The task was to find the biaxial strain in the (0001) plane at which the density of AlGaCu2O4 (P-3m1) reached 5.331 g/cm³, within 0.010 g/cm³. This was determined with MACE-MPA-0 calculations in MACE 0.3.16. Runs were restricted to 0, +1, +2 and +3 %.

A first calculation at 0 % returned 5.500 g/cm³. Because stretching a crystal usually lowers its density, and because the value so far was too high, the search continued with +1 %. This run gave 5.412 g/cm³. A linear estimate from the last two results put the target at about +1.9 %. The run was made at +2 %, the closest setting, and gave 5.327 g/cm³. The result met the target of 5.331 g/cm³ within the tolerance, so no further runs were made.